Matching a target mean nearest-neighbour distance within crystals that contain cadmium

Among 10 crystals that contain cadmium, I want one whose mean nearest-neighbour distance is 2.06 Å, within 0.04 Å. I run PBE in VASP 6.6.1, one candidate after another. The mean atomic mass of each candidate is already known:

```
candidate           mean atomic mass (u)
Mg2Zn3Cd2Te7 (R3m)                 97.34
HfCdCu2O4 (C2/m)                   60.25
Cd3Hg2Te5 (R3m)                   137.64
CdCu2SnO4 (P4mm)                   52.78
Zn2CdSe3 (Cm)                      80.01
BeCd3O4 (Cm)                       51.28
Cd8TeSe3S4 (Pm)                    87.00
Na2CdSn (P6_3/mmc)                 69.27
ZnCdSe2 (I-42d)                    83.93
MgCd2HgTe4 (Cm)                   120.01
```

My choice follows earlier results for crystals that contain cadmium, in which the mean nearest-neighbour distance is mostly larger where the mean atomic mass is higher.

1. Starting with MgCd2HgTe4: 2.84 Å.
2. That is above the target. Next is Na2CdSn, with a lower mean atomic mass of 69.27 u. Result: 3.14 Å.
3. Na2CdSn went the wrong way, contrary to the rule of thumb. The mean atomic mass does not decide everything. The search goes on. Being too high, this led us to a candidate with a lower mean atomic mass, namely BeCd3O4 (51.28 u), for which the calculation gives 1.93 Å.
4. The last two results, joined by a straight line, point to a mean atomic mass of about 53.21 u. I pick CdCu2SnO4, at 52.78 u, and get 2.04 Å.

That matches 2.06 Å, so the search ends here.